The goal is a mean nearest-neighbour distance of 2.938 Å for PbSe (rock salt), within 0.010 Å. We change the share of Pb replaced by Cd and calculate the mean nearest-neighbour distance with PBE, using VASP. You can run the calculation at 0, 25, 50, 75 and 100 %, but at no other setting.

First we calculate at 50 %. This gives 2.994 Å. The result is above the target. To find the direction, we run at 100 %. This gives 2.871 Å. From the last two runs, a straight line points to about 73 %. We use 75 %, the nearest available setting. The result is 2.934 Å. We are close enough to 2.938 Å now, so we stop. In total we made three runs.